A value of the biaxial strain in the (001) plane is looked for at which the volume per atom of TiCo3Rh3Mo (P4mm) lies within 0.020 Å³ of 12.346 Å³. The calculations are done in the unnamed code with PBEsol. The choice of settings is limited, since a run can be set up only at -0.8, 0, +0.8 and +1.6 %.

The search is started at 0 %, where 12.452 Å³ is obtained.

So far the result is too high. It is known that stretching a crystal usually gives it more volume. Accordingly, −0.8 % is tried next, and 12.348 Å³ is obtained. The difference from the target, 12.346 Å³, is now within the tolerance, so the search can be ended.